Here 10 crystals of two elements are screened for an elastic constant C12 of 136 GPa, within 3 GPa. The elastic constant C12 of each candidate is computed separately with PBE+rVV10L in VASP 6.6.1.

The table below lists the mean nearest-neighbour distance for each candidate. The values come from earlier calculations.

```
candidate,structure,mean nearest-neighbour distance (Å)
CdTe,wurtzite,2.84
GaAs,zinc blende,2.48
InAs,rock salt,2.86
SnC,zinc blende,2.20
GaN,zinc blende,1.96
MgI2,CdI2 type,2.93
MoSe2,R3m,2.54
CdSe,wurtzite,2.67
SnSb,rock salt,3.08
CdS,wurtzite,2.55
```

Among crystals of two elements, a larger mean nearest-neighbour distance mostly goes with a lower elastic constant C12, as earlier results show. The search uses this to choose the next candidate.

1. Beginning with CdS, the calculated elastic constant C12 is 49 GPa.
2. Since the result is too low, GaN is chosen next for its smaller mean nearest-neighbour distance of 1.96 Å. It yields 136 GPa.

The result meets the target of 136 GPa within the tolerance. This crystal is the one sought, and the search ends after two runs.